Calculations with LDA in CP2K 2026.2 were used to find the pressure at which the lattice parameter c of GaAlP2 (P-4m2) came to 5.383 Å, to within 0.004 Å. Runs were available for 0, 1.5, 3 and 4.5 GPa, and only for these.

At 0 GPa, the starting point, the result was 5.411 Å. 1.5 GPa was run next and gave 5.382 Å. It lay on the side indicated by physics, since pressure usually shortens the lattice parameters and the value so far had been too high. This lay close enough to 5.383 Å, and the search was ended after two runs. Interpolated between the runs, exactly 5.383 Å would have been reached at about 1.45 GPa.